This search goes through 11 crystals of three elements one at a time, calculating the minimum direct gap with LDA+U in SIESTA, until one reaches 3.23 eV within 0.10 eV. The geometries used here come from an earlier relaxation with PBEsol.

For all candidates the mean atomic mass is already available:

```
candidate  structure  mean atomic mass (u)
ZrSi2O6         C222                    27
MgTiO3          C2/c                    24
HfTiO4          P2_1                    48
ZrTiO4         I-4m2                    34
TaVO5           I4mm                    45
ZrHfO4          R-3m                    56
Si2SnO6         C222                    30
ZrTiO4          P2/c                    34
ZrTiO4        I4_1md                    34
TiGeO4          Cmmm                    31
MgSiO3          C2/c                    20
```

Earlier results for crystals of three elements suggest that the minimum direct gap is mostly smaller where the mean atomic mass is higher, and the search uses this as a guide.

Starting with ZrTiO4 (P2/c), we obtain 3.08 eV. Too low. A lower mean atomic mass should help, so TiGeO4 (31 u) comes next, giving 1.42 eV. For TiGeO4 the value went the wrong way despite the rule of thumb, which shows that the mean atomic mass does not decide everything. We carried on. Since the value falls short, we chose MgTiO3, with a lower mean atomic mass of 24 u, and obtained 3.70 eV. From the last two runs, a linear estimate points to a mean atomic mass of about 25 u. ZrSi2O6, with 27 u, is closest among the rest and yields 5.19 eV. The result for ZrSi2O6 moved away from the target, against the rule of thumb, so the mean atomic mass is not all that counts. The search continues. To lower the result, we select Si2SnO6, with a higher mean atomic mass of 30 u. Its value is 3.21 eV. This is the crystal sought, so the search ends here.